Among 10 crystals of space group P-4m2, we seek one with a maximum zone-centre phonon frequency without LO shift of 655.40 cm⁻¹ within 20.00 cm⁻¹. The maximum zone-centre phonon frequency without LO shift is calculated for one candidate at a time with MACE-MPA-0 in MACE 0.3.16. The following table gives the volume per atom of the candidates, taken from previous calculations.

```
candidate  volume per atom (Å³)
Al3BP2N2                  13.10
Zr2NbGeO8                 11.26
ScInN2                    15.40
Co3Ni3PtW                 12.00
Al2AsP                    21.94
ScZnTlC2                  16.38
InAuSb2                   32.91
Pb2TeSe                   44.39
HfNb2SnO8                 11.81
Ba3La2Bi3                 43.04
```

Within crystals of space group P-4m2, a larger volume per atom has mostly been found together with a lower maximum zone-centre phonon frequency without LO shift in previous results, and this observation informs which candidate is examined next.

For the first candidate, ScZnTlC2, the calculation yields 429.52 cm⁻¹.

With the result too low, Zr2NbGeO8 is selected for its smaller volume per atom (11.26 Å³). Its calculated value is 657.58 cm⁻¹.

Accordingly, this is the crystal in question, and the search ends here.